## On the biaxial strain in the (11-20) plane at which Ti2SiGe (P-6m2) attains a prescribed volume per atom

Calculations with GPAW 26.7.0, using PBEsol, are employed to determine the biaxial strain in the (11-20) plane at which the volume per atom of Ti2SiGe (P-6m2) equals 16.93 Å³ to within 0.01 Å³. Calculations are, however, available only at -2, -1, 0, +1 and +2 %, so the answer must be drawn from these settings alone.

The calculation at +1 % returns 16.98 Å³.

−1 % is the setting taken next. The reasoning is straightforward: the value is at present too high, and stretching a crystal usually gives it more volume. At −1 % the calculation gives 16.86 Å³.

A linear estimate from the last two points places the target near +0.2 %, so the next run is at 0 %, the closest setting available. It gives 16.93 Å³.

This agrees with the target of 16.93 Å³ to within the tolerance, and the search ends after three runs.